For Mg3P2 (Pn-3m), which thickness of a film with (111) faces brings the surface energy to 0.684 J/m²? We accept a result within 0.006 J/m². Calculations are done with PET-OMAD-S+D3(BJ), using UPET 0.3.1. Only 3.5, 6.9, 10.4 and 13.8 Å can be used as settings.

The search begins at 3.5 Å, where the value is 0.837 J/m². The first run used the setting at one end of the range, and its value came out too high. Only settings on one side remain, so 10.4 Å is next. It gives 0.695 J/m². The last step went the right way, but not far enough. So we go further, to 13.8 Å. This gives 0.680 J/m². This meets the target of 0.684 J/m². The search took three runs.

Below are all the runs from above. They appear in the order in which they were made.

\begin{tabular}{lr}
\hline
thickness (Å) & surface energy (J/m²) \\
\hline
3.5 & 0.837 \\
10.4 & 0.695 \\
13.8 & 0.680 \\
\hline
\end{tabular}